At what biaxial strain in its plane does the film height of GaSbTeSe2 (single layer) reach 6.57 Å, to within 0.01 Å? In this example we answer that question with LDA calculations in CP2K. Only the following settings are available for the runs: -0.5, 0, +0.5 and +1 %.

At 0 %, the first run comes out at 6.54 Å. We are below the target, and we cannot tell from one result which way to go. A run at +1 % gives 6.47 Å.

Using a linear estimate based on the last two runs, the target should lie at about -0.43 %. We try -0.5 %, the nearest available setting, which gives 6.57 Å. That is close enough. The answer is -0.5 %, giving 6.57 Å, found in three runs.